**Finding the shear strain between [0001] and [11-20] that gives Mn2NiCu (R3m) the mean nearest-neighbour distance I want**

Which shear strain between [0001] and [11-20] brings the mean nearest-neighbour distance of Mn2NiCu (R3m) to 2.403 Å, within 0.001 Å, can be answered with PBEsol calculations in SIESTA 5.4.2, and that is what was done here. The choice is restricted to 0, +1.2, +2.4 and +3.6 %, since those are the only settings at which runs can be made.

The first run, at +1.2 %, gives 2.407 Å. The result lies above the target, and a second run at +3.6 % is needed to see which way the value moves. It comes out at 2.395 Å. A straight line through the last two runs reaches the target at about +2.0 %. The nearest available setting is +2.4 %, which gives 2.401 Å. No available setting hits the target. The neighbouring settings +1.2 % and +2.4 % bracket 2.403 Å, yet both miss it by more than the tolerance, with +2.4 % coming closest at 2.401 Å. Interpolating linearly between them puts the target at roughly +2.0 %.